For TiO2 (P6_222), the aim is a volume per atom of 20.186 Å³ within 0.200 Å³, reached by varying the share of Ti replaced by Ge. The runs use MACE-MPA-0 in MACE 0.3.16. Calculations are available only at the settings 0, 33.3, 66.7 and 100 %.

The search begins at 100 %, where the result is 16.765 Å³. The value from the first run, made at the end of the available range, is too low. The search accordingly moves to the settings that remain on one side, beginning with 66.7 %, which gives 18.037 Å³. The last two runs, joined by a straight line, point to roughly 10 %. At 0 %, the closest setting that can be used, the result is 20.233 Å³. The result therefore matches the target of 20.186 Å³ within the tolerance, and no further runs are needed.